We looked for the share of O replaced by Se at which the mean nearest-neighbour distance of Li2O (antifluorite) comes to 2.147 Å, allowing a tolerance of 0.030 Å. Each run used PBEsol in VASP. Calculations are available only at the following settings: 0, 25, 75 and 100 %.

The search begins at 0 %, which gives 1.986 Å. The first run sat at one end of the available settings and its value came out too low. That leaves only the settings on one side, so the next run uses 25 %, which gives 2.127 Å. This is within the tolerance of the target, so the search stops here after two runs.